### Finding a target band gap among crystals that contain vanadium

Here we have 11 crystals that contain vanadium. We want one whose band gap is 4.4 eV, give or take 0.2 eV. The runs use HSEsol in VASP, one candidate at a time. The structures used here come from an earlier relaxation with PBEsol. The known values of the mean atomic mass are these:

```json
[
  {"candidate": "VPb2BiO6 (Amm2)", "mean atomic mass (u)": 77.0},
  {"candidate": "NbVAs2Cl2 (P2/m)", "mean atomic mass (u)": 60.8},
  {"candidate": "V2SbAsO8 (P1)", "mean atomic mass (u)": 35.5},
  {"candidate": "VInC2 (R3m)", "mean atomic mass (u)": 47.4},
  {"candidate": "ZrVSe4 (Pc)", "mean atomic mass (u)": 76.3},
  {"candidate": "Na4SrCaV8O24 (P422)", "mean atomic mass (u)": 26.6},
  {"candidate": "LuV2BiO8 (I-4)", "mean atomic mass (u)": 51.2},
  {"candidate": "VWN2 (P4/mmm)", "mean atomic mass (u)": 65.7},
  {"candidate": "LaVO4 (I4_1/amd)", "mean atomic mass (u)": 42.3},
  {"candidate": "BiVO4 (I4_1/a)", "mean atomic mass (u)": 54.0},
  {"candidate": "Li4TaNbVBiO12 (R3)", "mean atomic mass (u)": 37.7}
]
```

Among crystals that contain vanadium, a higher mean atomic mass mostly goes with a smaller band gap. Earlier results show this. It guides our choice. First we calculate V2SbAsO8. Its band gap is 2.2 eV. This lies below the target. So we move to a lower mean atomic mass. Na4SrCaV8O24 has 26.6 u and gives 4.3 eV. This is the crystal we want. It took two runs to find it.